This section finds the biaxial strain in the (010) plane at which the strain normal to the plane of HfCd4SnO8 (P2/m) comes to 0.36 %, within 0.07 %, using calculations with MACE-MPA-0 in MACE. Calculations are available only at -1, -0.5, +0.5 and +1 %.

A first run at +0.5 % yields -0.33 %. So far the value is too low. It is known that a crystal that is stretched in a plane usually gets thinner across it, and this points to -0.5 % as the next setting. The calculation there gives 0.35 %. This meets the target of 0.36 % within the tolerance, which ends the search.